Calculations with PBEsol in GPAW 26.7.0, one candidate at a time, look for a band gap of 1.02 eV within 0.07 eV among 12 films that contain cadmium.

Each candidate's mean nearest-neighbour distance is already known from earlier calculations:

| candidate | crystal structure | film | mean nearest-neighbour distance (Å) |
|---|---|---|---|
| Cd2SbAs(010) | – | 8 Å, Sb at the surface | 2.62 |
| Zr3Cd(111) | Cu3Au type | 10.1 Å | 3.02 |
| Cd3Sb2(111) | – | 13 Å, Sb at the surface | 3.08 |
| Cd2TeSe(110) | Pmn2_1 | 8.0 Å | 2.59 |
| Cd2SeS(11-20) | R3m | 8.4 Å | 2.50 |
| ZnCd2SeS2(010) | Imm2 | 6.1 Å | 2.39 |
| CdHgTeS(11-20) | – | 8 Å, Te at the surface | 2.57 |
| RbYCdAs2(010) | Cmc2_1 | 7.5 Å | 2.76 |
| BaCdAsF(100) | P4/nmm | 10.9 Å | 2.62 |
| CdSnAs2(11-20) | R-3m | 8.0 Å | 2.71 |
| CaCdF4(11-20) | R-3m | 5.7 Å | 2.27 |
| ZnCdHgTe3(100) | Imm2 | 4.5 Å | 2.66 |

For films that contain cadmium, earlier results link a larger mean nearest-neighbour distance mostly to a smaller band gap. The choice of candidates follows this.

First candidate: BaCdAsF(100), 0.83 eV. Since the target is undershot, the next candidate is CdHgTeS(11-20), whose mean nearest-neighbour distance is smaller at 2.57 Å, and it returns 1.43 eV. A straight line through the last two results puts the target at a mean nearest-neighbour distance of about 2.60 Å. Nearest among those left is Cd2TeSe(110) (2.59 Å), giving 1.06 eV. Cd2TeSe(110) meets the target with 1.06 eV, after three runs.